This section determines the biaxial strain in the (001) plane that brings the density of Gd2O3 (C2/m) to 8.38 g/cm³, to within 0.02 g/cm³, using CHGNet 0.3.0 as implemented in the chgnet package. Calculations are available only at the settings -3.6, -2.4, -1.2 and 0 %.

A first calculation at 0 % gives a value of 8.13 g/cm³. At this stage the value was too low. It is known that stretching a crystal usually lowers its density. The search therefore turned to -1.2 %, and the result was 8.25 g/cm³.

A straight line fitted to the previous two runs crosses the target at about -2.5 %. The next calculation uses the closest available setting, -2.4 %, and yields 8.37 g/cm³. With 8.37 g/cm³ at -2.4 %, the target of 8.38 g/cm³ is reached, and the search is complete after three runs.